We searched 13 films with (110) faces that contain cadmium for a work function of 4.042 eV (within 0.070 eV). The work function of each candidate was computed in turn with PBEsol in Quantum ESPRESSO 7.5. The mean nearest-neighbour distance of each candidate is known from earlier calculations and is listed below.

```
candidate        crystal structure                     film  mean nearest-neighbour distance (Å)
Li2CdAg4Pb(110)                  –   9 Å, Pb at the surface                                2.762
Li2ZnCdAg4(110)                  –   9 Å, Zn at the surface                                2.728
Zn2InCdPt4(110)                  –   8 Å, In at the surface                                2.656
ZnCdPt2(110)                     –   8 Å, Cd at the surface                                2.641
CdSnS2(110)                 P4/mmm                    8.4 Å                                2.697
LaCd(110)                        –  11 Å, Cd at the surface                                3.269
La2CdHg(110)                     –  11 Å, Hg at the surface                                3.246
Cd(110)                     I4/mmm                   13.6 Å                                2.899
InCd(110)                   P4/nmm                    4.5 Å                                3.088
LiZn2CdPt4(110)                  –   8 Å, Li at the surface                                2.600
La2ZnCd(110)                     –  11 Å, Zn at the surface                                3.196
ZnCdO2(110)                 P4/mmm                    4.5 Å                                2.139
La2MgCd(110)                     –  11 Å, Mg at the surface                                3.284
```

Earlier work on films with (110) faces that contain cadmium shows that their mean nearest-neighbour distance and work function mostly move in opposite directions: a larger mean nearest-neighbour distance tends to mean a smaller work function. This informs our choice.

The first candidate is La2ZnCd(110), with a work function of 3.139 eV. The value lies below the target, so we move to Li2ZnCdAg4(110), whose smaller mean nearest-neighbour distance of 2.728 Å should help. It gives 3.742 eV. From a linear estimate based on the last two results, the target corresponds to a mean nearest-neighbour distance near 2.495 Å. The closest remaining candidate is LiZn2CdPt4(110) (2.600 Å), which yields 4.429 eV. A straight line through the last two results puts the target at a mean nearest-neighbour distance of about 2.672 Å. Of the candidates left, Zn2InCdPt4(110) comes nearest, with 2.656 Å, and it gives 4.674 eV. The rule of thumb fails for Zn2InCdPt4(110), whose result moved away from the target. The mean nearest-neighbour distance is clearly not all that counts, but we keep going. Being above the target, this calls for a candidate with a larger mean nearest-neighbour distance. CdSnS2(110), at 2.697 Å, gives 4.006 eV. This is within the tolerance of the target value, so this crystal is the one we were looking for, found after five runs.